We want to find the strain along [001] under uniaxial stress at which In2CdTe4 (I-4) has a volume per atom of 32.93 Å³, to within 0.01 Å³, using LDA in GPAW 26.7.0. Only the settings -0.8, 0, +0.8 and +1.6 % are available for runs, so the search is limited to these.

A first run at +1.6 % comes out at 33.00 Å³. Our current value is too high. Physics points the way here: stretching a crystal usually gives it more volume. Following that, we moved to +0.8 % and obtained 32.93 Å³. With that, the result sits within the tolerance of the target, and the search closes after two runs.